# Finding the biaxial strain in the (001) plane that gives TaNb4N5 (Cm) the wanted in-plane stress

The question is at which biaxial strain in the (001) plane the in-plane stress of TaNb4N5 (Cm) reaches 10.3 GPa, within 2.0 GPa. I answer it with PBEsol calculations in VASP. Runs are available only at -3, -1.5, +1.5 and +3 %.

Starting point: +3 %, with a result of 19.3 GPa. The value so far is too high. Since more stretching needs more tensile stress, I moved to −1.5 %, which gave −11.4 GPa.

The straight line through the last two results meets the target at about +1.7 %. At +1.5 %, the closest setting, the result is 10.3 GPa. This value is acceptable, and I stopped the search.